The question is at which biaxial strain in the (100) plane the strain normal to the plane of Ta2O5 (Cmmm) reaches 0.70 %, within 0.10 %. Calculations with RPBE in SIESTA answer it. No settings other than -2, -1, +1 and +2 % were accessible to the calculations.

The first run, at +1 %, gives -0.70 %.
The result is too low, and because a crystal that is stretched in a plane usually gets thinner across it, the search moves to -2 %, where the value is 1.37 %.
A linear estimate from the last two runs puts the target near -1.0 %. The closest setting available is -1 %, which gives 0.67 %.
The result meets the target of 0.70 % within the tolerance, so the search stops here.